Search among 11 crystals of space group Pm for a Young's modulus of 171.77 GPa within 5.00 GPa, calculating one candidate at a time with PET-OMat-S in UPET. From earlier calculations, the candidates have the following mean nearest-neighbour distances.

| candidate | mean nearest-neighbour distance (Å) |
|---|---|
| NiPd2PtSi4 | 2.39 |
| Co2Pd2SiGe | 2.36 |
| Al3In3Co2Cu2 | 2.51 |
| AlGaB2N4 | 1.65 |
| Mn3NiSb3As5 | 2.43 |
| Co2Pt2SiGe | 2.38 |
| Ni2PtIrSi2Ge2 | 2.37 |
| TiSiC2 | 1.94 |
| Mg5ZnSe5S | 2.53 |
| TiCoNi2Ge4 | 2.41 |
| Zn7HgTe7Se | 2.65 |

For crystals of space group Pm, earlier results link a larger mean nearest-neighbour distance mostly to a lower Young's modulus, which guides the next choice.

Run 1 is Co2Pt2SiGe, with Young's modulus at 133.35 GPa. That is too low, so the next candidate has a smaller mean nearest-neighbour distance: Co2Pd2SiGe, with 2.36 Å. It gives 138.38 GPa. The value lies below the target, and a candidate with a smaller mean nearest-neighbour distance is taken: TiSiC2 (1.94 Å), which gives 175.00 GPa. That meets the target. The search ends with this crystal after three runs.